**Finding the biaxial strain in the (100) plane that gives SrSnO3 (Imma) a chosen density**

The question here is at which biaxial strain in the (100) plane the density of SrSnO3 (Imma) reaches 6.151 g/cm³, to within 0.020 g/cm³. We answer it with rigid-ion Morse calculations in LAMMPS. Only the settings -2, -1, 0, +1 and +2 % are available for runs.

The search begins with a run at -2 %, giving 6.483 g/cm³. The current value is too high. It is known that stretching a crystal usually lowers its density, so -1 % is the sensible next step. The run at -1 % gives 6.397 g/cm³.

Drawing a straight line through the last two results puts the target at roughly +1.9 %. We therefore run at +2 %, the closest setting available, and get 6.142 g/cm³. The result lies within the tolerance, which ends the search after three runs.

Summary of runs, earliest first:

| strain (%) | density (g/cm³) |
|---|---|
| -2 | 6.483 |
| -1 | 6.397 |
| 2 | 6.142 |